### Searching among crystals that contain hafnium for a given minimum direct gap

Among 11 crystals that contain hafnium, we look for one with a minimum direct gap of 4.9 eV, within 0.1 eV. The minimum direct gap is calculated with r2SCAN+D3(BJ) in the unnamed plane-wave code for one candidate after another. We did not relax the structures with the same method: that step had already been done with r2SCAN. The following table gives the mean atomic mass of all candidates, known before the search begins.

```
candidate  structure  mean atomic mass (u)
ZrHfGe2O8       C2/m                  45.2
ZrHfTi2O8       Pmm2                  41.1
ZrHfTi2O8       C2/m                  41.1
KScHf2O6        Amm2                  53.7
HfZnO3           R-3                  58.4
SrHfO3           R-3                  62.8
HfCdO3           R-3                  67.8
MgHfO3           R-3                  50.2
Zr4HfO10        Immm                  46.9
Sr2HfSiO6      Fm-3m                  47.8
ZrHfSi2O8       C2/m                  37.8
```

We let earlier results for crystals that contain hafnium guide the choice. In those, a higher mean atomic mass mostly came with a larger minimum direct gap. Our first candidate, ZrHfTi2O8 (C2/m), has a minimum direct gap of 2.8 eV. This is too low, so we turn to a crystal with a higher mean atomic mass: HfZnO3, whose mean atomic mass is 58.4 u. It gives 4.9 eV. This value is within the tolerance, so this crystal is the one we wanted.